This section determines the pressure required for YZn (CsCl type) to reach a density of 5.841 g/cm³ within 0.008 g/cm³. All runs were performed in GPAW 26.7.0 at the r2SCAN level. No settings other than 0, 0.5, 1 and 2 GPa are accessible in the calculations.

The first setting tested was 0 GPa, giving 5.676 g/cm³. Because pressure raises the density, a result that is too low indicates on which side the next setting lies. 0.5 GPa was therefore run, giving 5.719 g/cm³. A linear estimate from the last two results places the target near 1.92 GPa. The closest available setting is 2 GPa, which gave 5.841 g/cm³. The target of 5.841 g/cm³ is thereby met within the tolerance, and the search was stopped.